## Selecting from crystals that contain lanthanum by volume per atom

The task: find which of 11 crystals that contain lanthanum reaches a volume per atom of 10.765 Å³, within 0.700 Å³, calculating one candidate at a time with LDA in Quantum ESPRESSO.

Known values of mean atomic mass for the candidates:

| candidate | structure | mean atomic mass (u) |
|---|---|---|
| KLaS2 | R-3m | 61 |
| LaYSe2 | P4/mmm | 96 |
| LaPbS2 | P4/mmm | 103 |
| La2MgHfO6 | R-3 | 58 |
| LiLaP2O7 | I-4m2 | 29 |
| La2Pd3Pt3 | P-4m2 | 148 |
| LaCu5 | P6/mmm | 76 |
| LaIn | CsCl type | 127 |
| BaLaAlO4 | I4mm | 52 |
| LaPtSb | half-Heusler | 152 |
| La2MnFeO6 | Fm-3m | 48 |

For crystals that contain lanthanum, earlier results link a higher mean atomic mass to a larger volume per atom in most cases, which guides the choice of candidate.

Calculated first, LaYSe2 gives 24.721 Å³. The value is too high, so LiLaP2O7 is tried next for its lower mean atomic mass of 29 u. It gives 10.211 Å³. This crystal is the one looked for, found after two runs.